For NaYGe2O6 (P4/mmm), the pressure is varied until the lattice parameter a comes within 0.0040 Å of 3.6275 Å. All runs use PBEsol in VASP 6.6.1. Runs are available only at 0, 4, 8 and 16 GPa.

Starting at 0 GPa gives a value of 3.7160 Å. A value that is too high calls for a change of setting. It is known that pressure usually shortens the lattice parameters. This points to 8 GPa. With 8 GPa, the value is 3.6675 Å.

A straight line through the last two runs reaches the target at about 14.6 GPa. The nearest available setting is 16 GPa. It gives 3.6269 Å. This lies close enough to the target of 3.6275 Å. The search stops after three runs.